Finding a desired work function among films that contain copper

Target: a work function of 4.112 eV, within 0.040 eV. Candidates: 11 films that contain copper. Method: PBEsol in GPAW, one candidate per run. The mean nearest-neighbour distance of the candidates, from earlier calculations, is listed below.

| candidate | crystal structure | film | mean nearest-neighbour distance (Å) |
|---|---|---|---|
| NiCu(110) | P4/mmm | 3.5 Å | 2.3931 |
| MgCuBi(110) | half-Heusler | 4.5 Å | 2.6004 |
| Ti3Cu2(0001) | – | 12 Å, Cu at the surface | 2.6349 |
| Zr2Hf2CuAu(100) | C2/m | 5.6 Å | 2.7682 |
| ScInCu2(110) | Heusler | 6.7 Å | 2.7051 |
| In4CuAg(100) | I422 | 13.5 Å | 2.7320 |
| Al4CuRh(001) | – | 13 Å, Rh at the surface | 2.5486 |
| AlGaCu(110) | half-Heusler | 12.2 Å | 2.4826 |
| TiCu(001) | P4/nmm | 5.8 Å | 2.5561 |
| Ti2CuRu(110) | P4/mmm | 6.5 Å | 2.5564 |
| CuSnO2(100) | P4/nmm | 5.7 Å | 2.0242 |

Among films that contain copper, those with a larger mean nearest-neighbour distance mostly have a smaller work function, according to earlier results. The search uses this trend.

For ScInCu2(110), the first candidate, the work function is 4.182 eV. Since the value is too high, we try In4CuAg(100). Its mean nearest-neighbour distance of 2.7320 Å is larger. The result is 4.085 eV. The result is close enough to 4.112 eV, so this is the crystal looked for.